Our task is to locate the biaxial strain in the (001) plane that brings the minimum direct gap of Al4As3P (Pmm2) to 1.777 eV, within 0.010 eV, by means of r2SCAN+D3(BJ) calculations in GPAW. Before these calculations, the structures were relaxed with a different method, r2SCAN. The admissible settings for a run are 0, +0.75, +1.5 and +2.25 %. No other values can be treated.

A first calculation at +1.5 % gives a value of 1.656 eV. This value is too low. One run alone cannot show which way to go, so we next calculate at +0.75 %, with the result 1.739 eV.

Since the last step moved toward the target without reaching it, we continue to 0 %, where the result is 1.773 eV. This lies within the tolerance of the target, and the search ends here after three runs.